**Finding a crystal with a given minimum direct gap among crystals of two elements**

Goal: a minimum direct gap of 6.171 eV (tolerance 0.300 eV) among 10 crystals of two elements. Method: HSEsol in VASP, one candidate per run. I took the structures from an earlier relaxation at the PBEsol level.

The table below lists the mean atomic mass of each candidate, which was already known.

\begin{tabular}{lrr}
\hline
candidate & structure & mean atomic mass (u) \\
\hline
Si2Sn & I4\_1/amd & 58.3 \\
Na3P & P6\_3/mmc & 25.0 \\
GeTe & R3m & 100.1 \\
SiGe3 & P6\_3mc & 61.5 \\
SiO2 & Ima2 & 20.0 \\
Si2Ge & Cm & 42.9 \\
Ga2O3 & P-3m1 & 37.5 \\
NaF & rock salt & 21.0 \\
MgO & wurtzite & 20.2 \\
K2S & antifluorite & 36.8 \\
\hline
\end{tabular}

To choose among the candidates, I rely on earlier results for crystals of two elements, which show that those with a higher mean atomic mass mostly have a smaller minimum direct gap.

Starting candidate: SiGe3, result 0.830 eV. Since the value falls short of the target, I took MgO, whose mean atomic mass is lower at 20.2 u. The result was 4.990 eV. To bring the value up, I picked SiO2, with a lower mean atomic mass (20.0 u), and got 7.719 eV. I stopped after three runs without finding the crystal. Given the search rule and my results, its mean atomic mass should lie between 20.0 u and 20.2 u, and every untried candidate falls outside that range. The best I reached was 4.990 eV for MgO.